The biaxial strain in the (001) plane is varied until the calculated volume per atom of W2MoSi3Ge3 (Cm) comes within 0.04 Å³ of 14.73 Å³. All runs use PBE in VASP. Calculations can be carried out only at the following settings: -1.5, -0.75, 0, +0.75 and +1.5 %.

The first run, at 0 %, gives 14.54 Å³. At this stage the result was too low. It is known that stretching a crystal usually gives it more volume. Accordingly, the search moved to +0.75 %, where the calculated value was 14.71 Å³. This satisfies the tolerance. In total the search comprised two runs.